### Finding the biaxial strain in the (001) plane that gives Ni4SiGe3 (Pm) the wanted volume per atom

For Ni4SiGe3 (Pm), the biaxial strain in the (001) plane is varied until the volume per atom is 13.607 Å³ within 0.020 Å³. Each run is a PBE calculation in VASP 6.6.1. We can run at -1, 0, +1 and +2 %, nothing in between.

At 0 % the result is 13.366 Å³.

Current result too low, and stretching a crystal usually gives it more volume, so the search moves to +2 %. Result: 13.602 Å³. With 13.602 Å³ at +2 %, the search ends after two runs.